We have 13 crystals of space group P4/mmm. We want one with an elastic constant C13 of 48.0 GPa, give or take 6.0 GPa. Each candidate is calculated separately with BEEF-vdW in VASP. First, the known values. Earlier calculations give each candidate's volume per atom, as listed here.

| candidate | volume per atom (Å³) |
|---|---|
| In2Co | 20.241 |
| Ca6SiGeO2 | 21.404 |
| NbAl | 16.861 |
| Hf3Pd5 | 17.701 |
| TiAl | 16.162 |
| TaPt | 16.564 |
| In2Rh | 22.288 |
| BaYSe2F | 27.970 |
| Y2Sc2O | 21.894 |
| TaPd | 16.566 |
| AlGaIr2 | 14.080 |
| TaRh | 16.048 |
| Ti3Pd5 | 15.916 |

Among crystals of space group P4/mmm, earlier results link the two properties. A larger volume per atom mostly comes with a lower elastic constant C13. That guides the next choice.

Take NbAl first. It gives 106.3 GPa.

That is too high. So we want a crystal whose volume per atom is larger. We take In2Co, with a volume per atom of 20.241 Å³. It gives 48.5 GPa.

This meets 48.0 GPa within the tolerance. So the search has found its crystal.